Among 15 crystals that contain lead, one with a formation energy of 1.49 eV/atom, within 0.10 eV/atom, was sought. Each candidate was calculated in turn with rev-vdW-DF2 in Quantum ESPRESSO. The table below lists the mean nearest-neighbour distance of the candidates, taken from earlier calculations.

| candidate | mean nearest-neighbour distance (Å) |
|---|---|
| GePbSe2 (I4_1/amd) | 2.84 |
| GeSnPbC (R3m) | 2.36 |
| PbSe (NiAs type) | 3.10 |
| SrPbF4 (P4/nmm) | 2.34 |
| Ge2PbC (P3m1) | 2.24 |
| Pb2Bi2Se5 (P-3m1) | 2.98 |
| CdPbBr4 (P2/m) | 2.86 |
| TiPbS3 (R3m) | 2.54 |
| GePb6C5 (P3m1) | 2.34 |
| SiPbSbAs (R3m) | 2.53 |
| SiPbC2 (P-6m2) | 2.01 |
| Ge2SnPbTe5 (P3m1) | 2.97 |
| HgPb2I6 (P3m1) | 3.19 |
| Ge2SnPb2C (P3m1) | 2.55 |
| Nb4Ge3Pb4C5 (P3m1) | 2.33 |

For crystals that contain lead, earlier results indicated that the formation energy is mostly lower where the mean nearest-neighbour distance is larger. This was used to pick candidates.

The search started from GeSnPbC, which gave 0.80 eV/atom.

Since the value was too low, Ge2PbC was calculated next, as its mean nearest-neighbour distance of 2.24 Å was smaller. The result was 0.53 eV/atom.

Contrary to the rule of thumb, Ge2PbC took the value further from the target. The mean nearest-neighbour distance alone did not decide the outcome, and the search went on. Being too low, this pointed to a crystal with a smaller mean nearest-neighbour distance. The choice was SiPbC2, with 2.01 Å, and it gave 1.55 eV/atom.

After three runs, SiPbC2 gave 1.55 eV/atom, which met the target.